At which biaxial strain in the (010) plane does the density of ZrNiSi2 (Pmn2_1) reach 5.98 g/cm³, within 0.01 g/cm³? This is determined here through PBE calculations in CP2K. The admissible settings are limited to -1.5, -1, -0.5 and 0 %.

At 0 %, the initial calculation yields 5.90 g/cm³. At this stage the result is too low. It is known that stretching a crystal usually lowers its density. The search therefore moves to -1 %, where the value is 5.95 g/cm³. A linear estimate from the last two results places the target near -1.60 %. At -1.5 %, the closest setting available, the value is 5.98 g/cm³. This lies within the tolerance, and the search ends here.